Looking for a volume per atom of 22.3 Å³ within 0.3 Å³ among 8 crystals that contain gold, calculating one candidate at a time with PBE in VASP 6.6.1.

The candidates with their known mean atomic mass:

| candidate | structure | mean atomic mass (u) |
|---|---|---|
| Be4InAu3 | R3 | 92.7 |
| CuAuO | Cmme | 92.2 |
| CuAu2Sn3 | Cmc2_1 | 135.6 |
| CoAuSi2 | Pmc2_1 | 78.0 |
| LiAuSe2 | C2/c | 90.5 |
| AgAuB4C4 | P2/m | 39.6 |
| KAu4Sn2 | I4/mcm | 152.1 |
| CoCu2AuSn4 | P3m1 | 107.2 |

Earlier results for crystals that contain gold show that those with a higher mean atomic mass mostly have a larger volume per atom, which helps pick the next candidate.

1. CoAuSi2 goes first and gives 14.2 Å³.
2. That falls short. Trying a higher mean atomic mass with CuAu2Sn3 (135.6 u) gives 22.3 Å³.

That settles it: this is the crystal we were looking for.